The transverse strain of RbLiSe (P4/nmm) depends on the strain along [100] under uniaxial stress. We look for the strain along [100] under uniaxial stress that gives -0.325 %, within 0.060 %. For this we run r2SCAN+D3(BJ) calculations in GPAW. The calculations can be done only at -2.4, -1.2, +1.2 and +2.4 %.

The first setting tried is +2.4 %. It yields -0.580 %. The last result was too low. The next step follows from the fact that a crystal that is stretched in one direction usually shrinks across it. We therefore try -1.2 %. The run gives 0.273 %.

Draw a straight line through the last two results. It meets the target near +1.3 %. The closest setting we can use is +1.2 %, which gives -0.307 %. The value lies within the tolerance. We stop after three runs.

Here are all of these runs in one table. The first row is the earliest run.

```
strain (%)	transverse strain (%)
2.4	-0.580
-1.2	0.273
1.2	-0.307
```